For Ni3Pd (Cmmm), I look for the pressure at which the Fermi velocity comes to 2.89 ×10⁵ m/s, within 0.01 ×10⁵ m/s, using PBE in VASP. Keep in mind that the setup allows 0, 4, 8 and 16 GPa and nothing else.

I start at 0 GPa and get 2.85 ×10⁵ m/s.

A value below the target came from the very first run, which used an extreme setting. Only the settings on the opposite side are left, and 8 GPa is tried next, giving 2.92 ×10⁵ m/s.

The linear estimate from the last two runs puts the target at about 4.6 GPa. At 4 GPa, the closest setting I can use, the value is 2.89 ×10⁵ m/s.

It falls within the tolerance, which ends the search after three runs.